Using PET-OMAD-S in UPET 0.3.1, we looked for the biaxial strain in the (111) plane at which the strain normal to the plane of WO3 (ReO3 type) comes to -0.9 %, allowing a deviation of 0.2 %. Calculations are available only at -1.6, -0.8, +0.8 and +1.6 %, so the answer is limited to these settings.

The search began at +1.6 %, where the value is -1.9 %. It is known that a crystal that is stretched in a plane usually gets thinner across it. As the value so far is too low, the search turned to +0.8 %, where the result was -1.0 %. The result falls within the tolerance, so no further runs are needed. In total the search took two runs.